### Search over biaxial strain in the (001) plane for a target density of Ti8Si5Ge3 (P2/m)

For Ti8Si5Ge3 (P2/m), the biaxial strain in the (001) plane was sought at which the density equalled 5.04 g/cm³ to within 0.01 g/cm³. The density was calculated with PET-MAD-S 1.6 using UPET 0.3.1. The calculations were restricted to 0, +1.5, +3 and +4.5 %, and no other settings were available.

The search began at 0 %, where the result was 5.12 g/cm³. The current value was too high, and because stretching a crystal usually lowers its density, the search turned to the side this implied. At +3 % the result was 4.96 g/cm³. From a linear estimate based on the last two runs, the target was expected at about +1.5 %. The next run, at +1.5 %, gave 5.04 g/cm³. As this was within the tolerance, the search stopped at that point.